Using SIESTA 5.4.2 and vdW-DF2, the density of states near the Fermi level of 8 crystals of space group P3m1 is calculated one candidate at a time until a value of 0.488 states/eV per atom within 0.020 states/eV per atom is found. The geometries used here were obtained from an earlier relaxation with PBEsol.

For every candidate, the mean atomic mass is available in advance, as listed here.

| candidate | mean atomic mass (u) |
|---|---|
| TaSi3C4 | 39.16 |
| NbSi3C4 | 28.15 |
| AlCuAg | 66.13 |
| VW3N4 | 82.31 |
| VSi3C4 | 22.91 |
| TiW3N4 | 81.93 |
| RuW3N4 | 88.58 |
| TaWN2 | 98.20 |

For crystals of space group P3m1, earlier results indicate that the density of states near the Fermi level is mostly higher where the mean atomic mass is higher. Candidates are chosen accordingly. The density of states near the Fermi level of RuW3N4, taken first, comes out as 0.610 states/eV per atom. As the last value lies above the target, AlCuAg, with a lower mean atomic mass of 66.13 u, follows. It yields 0.295 states/eV per atom. The last two results, joined by a straight line, point to a mean atomic mass of about 79.89 u. The candidate TiW3N4, with 81.93 u, lies closest and gives 0.490 states/eV per atom. The target of 0.488 states/eV per atom is met, so this is the crystal that was looked for.